For WTeS (R3m), the pressure is sought at which the minimum direct gap equals 1.695 eV to within 0.010 eV. The runs use TASK in GPAW 26.7.0. Relaxation of the crystal structures had been done with PBE+D3(BJ) before the present calculations. Calculations can be done at 0, 1, 2 and 4 GPa and at no other setting.

A first calculation at 0 GPa yields 1.794 eV. A value that is too high at the outermost setting leaves a single direction open. The search therefore continues with 1 GPa and obtains 1.771 eV.

The last two runs, joined by a straight line, point to about 4.3 GPa. At 4 GPa, the nearest setting available, the result is 1.668 eV. The target lies between the results at 1 GPa and 4 GPa, so the next run is at 2 GPa, between them. It gives 1.734 eV. No available setting meets the target. The target of 1.695 eV falls between the results of the neighbours 2 GPa and 4 GPa, neither of which is close enough, and the nearer one is 4 GPa at 1.668 eV. Linear interpolation places the target at about 3.2 GPa.